We want the strain along [001] under uniaxial stress at which the mean nearest-neighbour distance of AlNi3 (Cu3Au type) reaches 2.4947 Å, within 0.0010 Å, and we find it with MACE-MPA-0 calculations in MACE 0.3.16. The settings we can actually compute are 0, +0.8, +1.6 and +2.4 %, and that is the full list.

We start at +0.8 % and get 2.5103 Å.

We're above the target, but with a single run we can't tell which direction helps. So we run at +1.6 % and get 2.5027 Å.

If we draw a straight line through the last two points, it reaches the target near +2.44 %. We run the closest available setting, +2.4 %, and get 2.4954 Å.

We now hit 2.4947 Å within the tolerance, which finishes the search after three runs.